## Work function across films with (100) faces that contain silicon

Among 15 films with (100) faces that contain silicon, I searched for one with a work function of 4.93 eV, within 0.07 eV. The calculations used PBEsol in Quantum ESPRESSO, one candidate per run.

From earlier calculations we have the mean nearest-neighbour distance for each candidate:

```
candidate        crystal structure                     film  mean nearest-neighbour distance (Å)
ZrTiSi2(100)                Pmn2_1                    3.7 Å                                 2.50
HfCoNiSi2(100)               I-4m2                    5.5 Å                                 2.31
TiSi(100)                     Cmmm                    9.0 Å                                 2.61
TiTaSi2Ge2(100)                 C2                    6.4 Å                                 2.57
LaIr2Si2(100)               P4/nmm                    4.2 Å                                 2.47
MnCoSi(100)                   Pnma                    8.4 Å                                 2.28
Si2GeC(100)                  P-4m2                    5.2 Å                                 2.06
YNiSi3(100)                   Cmmm                    5.8 Å                                 2.40
Zr2Si(100)                  I4/mcm                    6.6 Å                                 2.70
PdSi(100)                     Pnma                   11.1 Å                                 2.41
Pd2SiGe(100)                Pmn2_1                    3.4 Å                                 2.33
Sr2Ca3Si5(100)                   –  11 Å, Sr at the surface                                 2.73
TiSiGe(100)                   Fdd2                    3.7 Å                                 2.48
HfTiSi2(100)                     –   7 Å, Ti at the surface                                 2.48
NiSi(100)                     Pnma                    5.1 Å                                 2.26
```

Earlier results for films with (100) faces that contain silicon show that those with a larger mean nearest-neighbour distance mostly have a smaller work function. I used that to choose among the candidates.

ZrTiSi2(100) came first. Its work function is 4.09 eV. That is too low. So the next candidate has a smaller mean nearest-neighbour distance: NiSi(100), at 2.26 Å. It gives 4.92 eV. That matches the target of 4.93 eV. The search ends with this crystal, after two runs.